### The pressure at which Zn2CdHgS4 (Cm) reaches a target minimum direct gap

The aim was to find the pressure that brings the minimum direct gap of Zn2CdHgS4 (Cm) to 2.60 eV, within 0.01 eV. The calculations used PBE0@PBE in GPAW. The crystal structures had been relaxed beforehand with a different method, r2SCAN. Calculations are available only at 0, 1.5, 3 and 6 GPa.

The initial run at 0 GPa resulted in 2.54 eV.

The search began at an extreme setting. That run gave a value below the target. All remaining candidates therefore lie on one side. The next run, at 1.5 GPa, gives 2.60 eV. This meets the tolerance. In total, the search required two runs.